We run GPAW with PBEsol+D3(BJ) on Se (Pm-3m) and change the share of Se replaced by S until the density lands on 4.19 g/cm³, within 0.10 g/cm³. Here the calculations cover 0, 25, 50, 75 and 100 % and no other settings.

We start at 100 % and get 3.35 g/cm³. Starting at an end of the range, we get a value that is too low. That leaves one direction to search in. 50 % comes next and gives 4.99 g/cm³. We take a linear estimate through the last two runs: about 74 %. The nearest available setting, 75 %, gives 4.22 g/cm³. We are within the tolerance now, so we can stop. In total it takes three runs.